Target: a minimum direct gap of 7.50 eV, within 0.20 eV, among 10 crystals that contain oxygen. Each candidate is calculated in turn with HSE06@PBE in GPAW. Structures used here had been relaxed beforehand with LDA.

Listed below is the mean atomic mass of each candidate, known in advance.

\begin{tabular}{lrr}
\hline
candidate & structure & mean atomic mass (u) \\
\hline
KNO3 & Pnma & 20.22 \\
HfO2 & I4\_1/amd & 70.16 \\
HfSiO4 & I-4m2 & 45.10 \\
Mg2HfPbO6 & Amm2 & 53.03 \\
SiGeSnO6 & P2 & 35.05 \\
Li3AlGa2O6 & C2/m & 23.60 \\
BaCaZr2O6 & P4/mmm & 45.59 \\
LiAlO2 & R-3m & 16.48 \\
SiO2 & Cc & 20.03 \\
ZrSnPb2O6 & P4/mmm & 72.03 \\
\hline
\end{tabular}

As earlier results for crystals that contain oxygen show, a higher mean atomic mass usually means a smaller minimum direct gap. Candidates are chosen with this in mind.

Starting with SiGeSnO6 gives a minimum direct gap of 4.94 eV. Next, LiAlO2, picked for its lower mean atomic mass of 16.48 u because the last value was too low. It returns 8.83 eV. Drawing a straight line through the last two points places the target near a mean atomic mass of 22.83 u. Li3AlGa2O6 (23.60 u) is nearest among those left and gives 6.78 eV. Linear estimate from the last two results: a mean atomic mass of about 21.10 u. The closest candidate left is KNO3, at 20.22 u, which yields 4.98 eV. KNO3 goes against the rule of thumb, showing that mean atomic mass does not fully determine the result. Further candidates follow. Since the result falls short, SiO2 is chosen for its lower mean atomic mass of 20.03 u. Result: 7.56 eV. This is the crystal the search was looking for, so it ends here.